Tuning the lattice parameter c of KLiSe (P4/nmm) by pressure

I wanted to find the pressure at which KLiSe (P4/nmm) had a lattice parameter c of 7.0416 Å, to within 0.0200 Å, and ran PBEsol calculations in GPAW to find it. The set of settings open to calculation was 0, 1.5, 3 and 4.5 GPa, and nothing else.

My first run was at 0 GPa. It gave 7.1866 Å. The result so far was too high, and pressure usually shortens the lattice parameters. That pointed to 3 GPa as the next setting, which gave 6.9507 Å. The last two runs, joined by a straight line, pointed to about 1.8 GPa. The closest setting I could use was 1.5 GPa, and it gave 7.0534 Å. That matched the target of 7.0416 Å within the tolerance, so I stopped.